Which of 15 crystals of space group C2/m that contain oxygen has a Debye temperature of 597.1 K within 10.0 K? Candidates calculated in turn with PET-OMat-S using UPET 0.3.1. Known mean atomic mass for all candidates:

| candidate | mean atomic mass (u) |
|---|---|
| Ti3WO8 | 38.0 |
| Ta2NbWO8 | 63.9 |
| Li3Al2NiO6 | 19.1 |
| V2NiSnO8 | 33.9 |
| AlIn2Cu3O6 | 45.3 |
| Li2AlGaO4 | 21.8 |
| Cr2PbAs2H2O10 | 36.6 |
| Ta2NiSnO8 | 55.6 |
| Na2CoRuO4 | 33.7 |
| Mg2TiMnPt2O8 | 47.8 |
| AlNi2Cu3O6 | 35.9 |
| Li2VGaO4 | 24.8 |
| Nb2NiSnO8 | 40.9 |
| TaFePb2O6 | 74.7 |
| InCo2CuO4 | 45.0 |

Previous results for crystals of space group C2/m that contain oxygen: higher mean atomic mass, mostly lower Debye temperature. Used to order the candidates.

First candidate: Nb2NiSnO8. Debye temperature: 412.9 K. To bring the result up, Li3Al2NiO6 is calculated next, with a lower mean atomic mass of 19.1 u. It gives 761.2 K. From the last two results, linearly, target at mean atomic mass ≈ 29.4 u. Na2CoRuO4 comes closest with 33.7 u and gives 428.8 K. Estimate by straight line: mean atomic mass ≈ 26.3 u. Next Li2VGaO4 (24.8 u): 602.4 K. Accepted as the crystal looked for. Total: four runs.